Objective: a shear modulus of 68 GPa ± 2 GPa among 13 crystals of space group Amm2. Method: PET-OMat-S in UPET 0.3.1, one candidate per run. The candidates and their mean nearest-neighbour distances, as obtained in earlier calculations, are listed here.

| candidate | mean nearest-neighbour distance (Å) |
|---|---|
| TiCrH | 1.842 |
| Fe3CoAuPd | 2.558 |
| Hf2Ni8AsP3 | 2.313 |
| IrMoO5 | 1.899 |
| Co3Cu3Sb2 | 2.556 |
| Cd3CoSe3S | 2.521 |
| Ga3InSb3As | 2.617 |
| LaYRe4Si2C2 | 2.229 |
| AgAu2Pd2Pt | 2.831 |
| NbWSi4 | 2.597 |
| TaNb5N6 | 2.236 |
| Co9Pd | 2.461 |
| Al2Ga2AsP3 | 2.395 |

Earlier results for crystals of space group Amm2 show that those with a larger mean nearest-neighbour distance mostly have a lower shear modulus. This guides the choice of candidates.

1. The first candidate is AgAu2Pd2Pt. Its shear modulus comes out as 41 GPa.
2. Below target. The next candidate, Ga3InSb3As, has a smaller mean nearest-neighbour distance of 2.617 Å and returns 26 GPa.
3. The value for Ga3InSb3As went the wrong way, which shows that mean nearest-neighbour distance is not all that counts. The search proceeds. Since the result is below target, Al2Ga2AsP3 is chosen for its smaller mean nearest-neighbour distance of 2.395 Å. It gives 45 GPa.
4. The last two results, joined by a straight line, point to a mean nearest-neighbour distance of roughly 2.126 Å. Next: LaYRe4Si2C2 (2.229 Å), result 68 GPa.

The value agrees with 68 GPa within tolerance, which identifies this crystal as the one being searched for.